The formation energy should be −1.7032 eV/atom, within 0.0800 eV/atom. Candidates: 15 crystals of four elements, calculated in turn with WC in SIESTA.

From earlier calculations, the mean nearest-neighbour distance of each candidate is known:

| candidate | structure | mean nearest-neighbour distance (Å) |
|---|---|---|
| SrCaZr2O6 | Cmmm | 2.1713 |
| Zn3HgSeS3 | P3m1 | 2.3798 |
| Mg2Zn5CdO8 | Pm | 1.9792 |
| Cd7Te5SeS | Cm | 2.6804 |
| MgHgPb2As4 | I-4 | 2.6651 |
| AlInSbAs | Pm | 2.5884 |
| LaZn2AlAs | P4/nmm | 2.6667 |
| Na2PO8F | P3 | 1.6058 |
| BaSrZn2O4 | Amm2 | 2.1437 |
| HfTi3Si2Ge2 | Pmm2 | 2.6279 |
| InAgSeS | R3m | 2.7230 |
| Mg2Zn3Se2S3 | R3m | 2.4000 |
| Zn2Cd2Te3Se | Pmm2 | 2.6194 |
| ZnCd3Te2S2 | Pm | 2.5205 |
| SrCaPCl | P4/mmm | 2.8581 |

Earlier results for crystals of four elements show that those with a larger mean nearest-neighbour distance mostly have a higher formation energy. This guides the choice of the next candidate.

The first candidate is SrCaZr2O6. Its formation energy comes out as −3.5378 eV/atom. To bring the value up, SrCaPCl is chosen for its larger mean nearest-neighbour distance (2.8581 Å). Result: −1.7337 eV/atom. This crystal matches the target within the tolerance, which ends the search after two runs.